**A wanted minimum direct gap among crystals of space group I-42m**

The search is among 10 crystals of space group I-42m. The target is a minimum direct gap of 0.88 eV, within 0.09 eV. Calculations are made singly, with PBEsol in VASP 6.6.1. The volume per atom of each candidate is known from earlier calculations. The values are listed below.

```
candidate  volume per atom (Å³)
NaLaSn2O6                  12.9
MgHfAl2O6                   9.3
SrHfAl2O6                  10.1
K3VO4                      19.9
LiLaTi2O6                  11.1
Zr3HfS8                    20.1
ZrZnCu2S4                  19.4
CaHfAl2O6                   9.7
LaSc2BiO6                  12.9
GaCd2AgS4                  22.8
```

Earlier results for crystals of space group I-42m show that those with a larger volume per atom mostly have a smaller minimum direct gap. This is used to guide the choice.

1. The search begins with Zr3HfS8. It gives 1.01 eV.
2. The value is too high. The next candidate, GaCd2AgS4, has a larger volume per atom (22.8 Å³). For it, 0.86 eV is obtained.

The search ends with GaCd2AgS4. Its result, 0.86 eV, meets the target of 0.88 eV. The total is two runs.